We search 10 crystals of three elements for a minimum direct gap of 0.98 eV, within 0.07 eV, calculating one candidate after another with rev-vdW-DF2 as implemented in CP2K 2026.2. Each candidate's volume per atom has been calculated before, and the values are gathered here.

| candidate | structure | volume per atom (Å³) |
|---|---|---|
| YAlN2 | R-3m | 11.565 |
| BaLiAs | P-6m2 | 27.144 |
| Zr2Se3S | P3m1 | 24.644 |
| AlBN2 | P-62m | 11.194 |
| Mg2SnO4 | Imma | 12.090 |
| Na3SbS4 | I-43m | 23.000 |
| Mo2SeS3 | Pmm2 | 18.881 |
| ZnCd3S4 | P3m1 | 24.445 |
| Rb2Pd3S4 | Fddd | 24.598 |
| ZnCdSe2 | R3m | 26.528 |

For crystals of three elements, a larger volume per atom has mostly gone along with a smaller minimum direct gap in earlier results. That trend guides which candidate to try.

The search opens with BaLiAs, and its minimum direct gap is 0.52 eV. With the result below the target, we try Na3SbS4, whose volume per atom of 23.000 Å³ is smaller. Its result is 1.68 eV. A linear estimate from the last two results points to a volume per atom near 25.501 Å³. The nearest remaining candidate is Zr2Se3S, at 24.644 Å³, which yields 0.85 eV. A straight line through the last two results puts the target at a volume per atom of about 24.387 Å³. Of the remaining candidates, ZnCd3S4 (24.445 Å³) comes closest, and it gives 1.02 eV. This is the crystal we were looking for, so the search stops here.